# Finding the pressure that gives AlRu (CsCl type) the wanted Fermi velocity

Let's find which pressure brings the Fermi velocity of AlRu (CsCl type) to 5.769 ×10⁵ m/s, within 0.030 ×10⁵ m/s. The calculations use WC in SIESTA 5.4.2. The set of possible runs is limited to 0, 2.5, 5 and 10 GPa.

The first run, at 0 GPa, gives 5.544 ×10⁵ m/s. So the opening run was at the edge of the range, and it gave too low a value. There is no room to go further out, which means every remaining candidate is on one side. We take 5 GPa next and get 5.693 ×10⁵ m/s. We're closer but still short of the target, so we go on to 10 GPa. That gives 5.823 ×10⁵ m/s. The search ends without a match. Settings 5 GPa and 10 GPa are neighbours, and the target of 5.769 ×10⁵ m/s lies between their results, but neither result is within the tolerance. The closer of the two is 10 GPa, at 5.823 ×10⁵ m/s. Drawing a straight line between the two results, the target would be reached at about 7.9 GPa.